For BaTiO3 (Amm2), the strain along [100] under uniaxial stress giving a minimum direct gap of 4.318 eV (within 0.020 eV) is determined by a series of GLLB-SC runs in GPAW. Relaxation of the structures had been carried out beforehand with PBE. Calculations are available for 0, +1.5, +3 and +4.5 % only.

At +1.5 %, the first run yields 4.560 eV. As the result is too high and its dependence on the setting is not yet known, +3 % is tried as a second point. It yields 4.437 eV.

A linear estimate from the last two runs places the target at about +4.5 %, so the nearest available setting, +4.5 %, is used. It gives 4.329 eV. The target is thus met within the tolerance after three runs.

The complete sequence of runs is given in the table below.

```
strain (%)  minimum direct gap (eV)
1.5                           4.560
3                             4.437
4.5                           4.329
```